Searching crystals of space group R3m for a target maximum zone-centre phonon frequency without LO shift

Here we go through 12 crystals of space group R3m, calculating the maximum zone-centre phonon frequency without LO shift of one at a time with LDA in GPAW, until one reaches 177.2 cm⁻¹ within 10.0 cm⁻¹.

Earlier calculations give the volume per atom for every candidate, as listed here.

```
candidate,volume per atom (Å³)
AlInAsP,23.4
ZnHgSe2,24.6
ZnCdTe2,29.6
Ga2SeS,22.2
BeGeAs2,19.2
SrTiO3,11.5
GaInSeS,23.9
AlInAs2,24.7
Cu2AsBr,19.2
MgPbTeSe,26.1
PbTiO3,12.0
Ga2TeSe,26.1
```

Earlier work on crystals of space group R3m shows that their maximum zone-centre phonon frequencies without LO shift mostly fall as their volumes per atom grow, so the volume per atom of a candidate is a fair guide to its maximum zone-centre phonon frequency without LO shift. We start with Ga2TeSe, which gives 298.7 cm⁻¹. The result is above the target. Next is ZnCdTe2, with a larger volume per atom of 29.6 Å³, which gives 183.2 cm⁻¹. So this is the crystal that matches the target of 177.2 cm⁻¹, and the search ends.